A target band gap among crystals of space group P2_1/c

Which of these 10 crystals of space group P2_1/c has a band gap of 1.076 eV, within 0.100 eV? We calculate the band gap one candidate at a time with rev-vdW-DF2 in CP2K. Before these calculations, the structures had been relaxed with r2SCAN. Here is the mean atomic mass of every candidate, which we know beforehand.

| candidate | mean atomic mass (u) |
|---|---|
| ZrO2 | 41.1 |
| Sb2O5 | 46.2 |
| V2O5 | 26.0 |
| LiCO2 | 12.7 |
| I2O5 | 47.7 |
| RuPSe | 70.3 |
| Ba2ZrHfS6 | 73.7 |
| Y2Si2O7 | 31.5 |
| Na3BN2 | 18.0 |
| NaCO2 | 16.7 |

The choice follows a trend seen for crystals of space group P2_1/c. Earlier results show that a higher mean atomic mass mostly comes with a smaller band gap.

We start with Na3BN2: 1.691 eV. Since that is too high, we choose Y2Si2O7, with a higher mean atomic mass of 31.5 u, and obtain 4.904 eV. Against the rule of thumb, Y2Si2O7 landed further from the target. The mean atomic mass clearly is not the whole story, so we keep going. Since that is too high, we choose Ba2ZrHfS6, with a higher mean atomic mass of 73.7 u, and obtain 1.106 eV. That is close enough to 1.076 eV. This crystal is the answer, and the search took three runs.